At which biaxial strain in the (001) plane does the band gap of CsPbBr3 (Pnma) reach 2.72 eV, within 0.01 eV? This is answered with PBEsol calculations in Quantum ESPRESSO 7.5. The available settings are -2.4, -1.2, 0, +1.2 and +2.4 %. Runs at other values are not possible.

The first run, at 0 %, gives 2.76 eV. The value is above the target. With a single point the direction is not yet known, so we try +2.4 % next and get 2.66 eV.

A straight line through the last two runs reaches the target at about +1.0 %. The nearest available setting is +1.2 %, which gives 2.71 eV. Since this lies within the tolerance, the setting is accepted and the search ends.